### Screening crystals of three elements by maximum atomic spin moment

One of 16 crystals of three elements is to be found whose maximum atomic spin moment is 3.67 μB, to within 0.10 μB. revTPSS calculations in VASP 6.6.1 treat one candidate at a time. The mean nearest-neighbour distance of each candidate is known from earlier calculations and listed below.

| candidate | structure | mean nearest-neighbour distance (Å) |
|---|---|---|
| LaFeO3 | R3m | 2.053 |
| Fe3NiN | Pm-3m | 2.024 |
| MnCoS | half-Heusler | 2.328 |
| Ga2FeO4 | spinel | 2.004 |
| CoNiRu | Cm | 2.498 |
| CoNiB | Fmmm | 2.098 |
| Cr2FeO4 | spinel | 1.983 |
| Fe3PdN | Pm-3m | 2.068 |
| MnFe2Ni9 | P-3m1 | 2.461 |
| GaFe2Co | F-43m | 2.444 |
| NaCrO2 | C2/m | 2.100 |
| ZrRu2N3 | I4/mmm | 2.103 |
| Ti3Al3Ru2 | Pmm2 | 2.605 |
| MnFe7B4 | Cmm2 | 2.127 |
| FeHO2 | C2/c | 1.533 |
| FeNi2O4 | spinel | 1.925 |

Earlier results for crystals of three elements show that those with a larger mean nearest-neighbour distance mostly have a smaller maximum atomic spin moment. This guides the choice. The first candidate is Cr2FeO4. Its maximum atomic spin moment comes out as 3.41 μB. Since the value is too low, the next candidate has a smaller mean nearest-neighbour distance: FeNi2O4, with 1.925 Å. Result: 3.61 μB. This crystal meets the target 3.67 μB, and the search ends.